At what strain along [0001] under uniaxial stress does the mean nearest-neighbour distance of GdCo5 (P6/mmm) come to 2.4698 Å, within 0.0020 Å? To answer this, we carried out PBE calculations with VASP. Runs could be performed only at -4.5, -3, -1.5 and 0 %.

The first run, at 0 %, gives 2.5043 Å.

Our value is too high. We know that stretching a crystal usually moves its atoms apart, so the next setting to try is -3 %, and it yields 2.4795 Å.

The linear estimate based on the last two runs is about -4.2 %. At -4.5 %, the nearest setting available, the result is 2.4696 Å.

This is within the tolerance, so the search is complete.

The following table gives the complete list of runs, kept in the order in which they were done.

```
strain (%)  mean nearest-neighbour distance (Å)
0                                        2.5043
-3                                       2.4795
-4.5                                     2.4696
```